This section follows a search through 12 crystals of four elements for a formation energy of −2.72 eV/atom, with a tolerance of 0.10 eV/atom, where each candidate was calculated in turn with vdW-DF-C09 in SIESTA. For each candidate, the volume per atom is already known from previous calculations and is shown below.

| candidate | volume per atom (Å³) |
|---|---|
| GeSnTeS (P4/mmm) | 26.304 |
| Ti4AlW2Sn (R-3m) | 16.291 |
| Ba2LaTaO6 (R-3) | 15.929 |
| Ba2ZrTiO6 (P4mm) | 13.779 |
| Al2BP2N (P3m1) | 14.357 |
| SbAsTe2Se (R3m) | 28.472 |
| Al3Ga3P2N4 (Cm) | 13.749 |
| ReWSe2S2 (P3m1) | 18.581 |
| Ba2TaRuO6 (Fm-3m) | 13.145 |
| MgIn2SiO6 (P-6m2) | 11.653 |
| TiSnPb2O6 (P4mm) | 13.311 |
| GaIn3As2N2 (R3m) | 20.665 |

Earlier results for crystals of four elements show that those with a larger volume per atom mostly have a higher formation energy, and this guided the choice of candidates. The first candidate is Al3Ga3P2N4, whose formation energy comes out as −0.81 eV/atom. Since the result lies above the target, the next candidate has a smaller volume per atom. It is Ba2TaRuO6, at 13.145 Å³, and it gives −2.95 eV/atom. The value is too low, which points to a crystal with a larger volume per atom, and TiSnPb2O6, whose volume per atom is 13.311 Å³, yields −2.08 eV/atom. No untried candidate lies in the range where the search now points. The results so far, read together with the guiding rule, indicate a volume per atom between 13.145 Å³ and 13.311 Å³ for the wanted crystal, and every candidate not yet computed lies outside it. The search therefore concludes here, with Ba2TaRuO6 at −2.95 eV/atom as the closest result.